## Searching crystals of space group Pmm2 for a target formation energy

Using SevenNet 0.13.0 with SevenNet-0, we go through 16 crystals of space group Pmm2, one at a time, to find a formation energy of −3.2332 eV/atom within 0.1000 eV/atom. From earlier calculations we already know the mean nearest-neighbour distance of each candidate:

```
candidate,mean nearest-neighbour distance (Å)
BaCaHf2O6,2.172
In2CuAg4Au,2.888
ZrHf2TiO8,2.039
CaMgAsCl,2.631
Hg2Pb2Te2SeS,2.785
BaSrHfPbO6,2.237
Zn11Cd,2.733
KLaZr2O6,2.203
BaSrZrPbO6,2.248
ZrGeSn2O8,2.011
Si4Ge3Sn,2.441
In4AsN3,2.262
BaSrTiPbO6,2.126
ZnCd2TeSeS,2.585
Zn3Cd3SeS5,2.602
In4Co6AgPd,2.552
```

We let earlier results for crystals of space group Pmm2 guide the choice. In those, the ones with a larger mean nearest-neighbour distance mostly have a higher formation energy.

We start with BaCaHf2O6, whose formation energy comes out as −3.3610 eV/atom. With the result below the target, the next choice is KLaZr2O6, which has a larger mean nearest-neighbour distance of 2.203 Å. Its result is −3.1754 eV/atom. With this result within the tolerance, we have found our crystal after two runs in total.